Ionisation energy among films with (110) faces

Among 13 films with (110) faces, find one with an ionisation energy of 7.47 eV to within 0.20 eV. Each candidate needs its own AM05 calculation in SIESTA 5.4.2. The table shows the band gap for every candidate, taken from earlier calculations.

| candidate | crystal structure | film | band gap (eV) |
|---|---|---|---|
| CsKI2(110) | – | 11 Å, K at the surface | 3.61 |
| YInP2(110) | – | 8 Å, Y at the surface | 0.52 |
| BaO(110) | rock salt | 5.9 Å | 0.99 |
| HfO2(110) | I4_1/amd | 4.2 Å | 3.02 |
| CsTlI2(110) | – | 11 Å, Tl at the surface | 2.80 |
| InN(110) | zinc blende | 12.5 Å | 0.43 |
| YSc2N3(110) | I4/mmm | 4.6 Å | 0.26 |
| MgF2(110) | rutile | 9.8 Å | 5.72 |
| ZrNF(110) | half-Heusler | 3.6 Å | 3.48 |
| CsI(110) | – | 11 Å, Cs at the surface | 3.89 |
| Ba2PtH6(110) | Cmce | 10.9 Å | 2.09 |
| Sn(110) | diamond | 11.8 Å, H-capped | 0.26 |
| GaAs(110) | zinc blende | 10.0 Å | 0.86 |

For films with (110) faces, earlier results link band gap and ionisation energy. Where the band gap is larger, the ionisation energy is mostly higher too. That steers the search.

Our first choice is YSc2N3(110). The calculation gives 2.63 eV.

That is too low. So we pick a crystal with a larger band gap: CsI(110), whose band gap is 3.89 eV. It gives 4.80 eV.

Too low. The next candidate should have a larger band gap. We take MgF2(110) (5.72 eV), which gives 8.40 eV.

Consider where the search has led. The rule we followed, together with the results, puts the band gap of the wanted crystal between 3.89 eV and 5.72 eV. We have no untried candidate in that range, so the search stops. Of all the results, that of MgF2(110) came nearest, at 8.40 eV.